To find a crystal among 10 crystals of space group P2_1/c with a minimum direct gap of 5.649 eV, within 0.200 eV, the candidates were calculated one by one with HSE06@PBE, using GPAW 26.7.0. Before these calculations, the structures had been relaxed using r2SCAN. The mean atomic mass of each candidate was already known and is listed in the following table.

| candidate | mean atomic mass (u) |
|---|---|
| Zn2SiSnO6 | 37.4 |
| NbGaO4 | 37.8 |
| GeSe2O6 | 36.3 |
| BaZrAl2O6 | 37.9 |
| K2SnBr6 | 75.1 |
| SiPb2Se4 | 108.3 |
| LiBO2 | 12.4 |
| Li2SO4 | 15.7 |
| SrBiO3 | 68.9 |
| HgP4 | 64.9 |

Earlier results for crystals of space group P2_1/c showed that those with a higher mean atomic mass mostly had a smaller minimum direct gap, and this guided the choice of candidates.

The first candidate was SiPb2Se4, whose minimum direct gap came out as 2.365 eV. To bring the value up, the search moved to a lower mean atomic mass: HgP4, with 64.9 u, gave 1.240 eV. For HgP4 the result went the wrong way, which showed that the mean atomic mass alone did not determine the outcome. The search was nevertheless continued. Since the result was too low, the next candidate was chosen with a lower mean atomic mass. This was Li2SO4 (15.7 u), which gave 8.156 eV. Based on a linear estimate from the last two results, the target corresponded to a mean atomic mass of about 33.5 u. Next came GeSe2O6, the nearest remaining candidate (36.3 u), which gave 5.746 eV. This crystal met the target within the tolerance, which concluded the search after four runs.